We look for the biaxial strain in the (0001) plane that brings the volume per atom of Na3I2Br (P-3m1) to 31.499 Å³, with a tolerance of 0.050 Å³. The calculations use PET-OMAD-S as implemented in UPET. Runs are only possible at the following settings: 0, +1, +2 and +3 %.

A first calculation at 0 % yields 30.558 Å³. It is well established that stretching a crystal usually gives it more volume. With the current value too low, the sensible next choice is +2 %, and it yields 31.198 Å³.

A linear estimate through the two most recent results points to about +2.9 %. At +3 %, the nearest setting available, we get 31.513 Å³. With the result inside the tolerance around the target of 31.499 Å³, the search is complete.

For reference, every run described above is collected in the following table, in the order it was carried out.

| strain (%) | volume per atom (Å³) |
|---|---|
| 0 | 30.558 |
| 2 | 31.198 |
| 3 | 31.513 |